For Sc2AlN3 (P-3m1), I searched for the strain along [11-20] under uniaxial stress that gives a minimum direct gap of 1.255 eV within 0.002 eV, using calculations with WC in SIESTA. For the geometry of each crystal I used structures relaxed earlier with PBEsol. I could only run the calculations at -1, 0, +1 and +2 %.

The first calculation was at +2 %, and the result was 1.266 eV. Since I had started at one end of the range and the result was too high, I could only move in one direction. I chose 0 % next, and it gave 1.254 eV. The result is within the tolerance, which ended the search after two runs. Between the runs, the value should pass exactly 1.255 eV at about +0.17 %, according to an interpolation.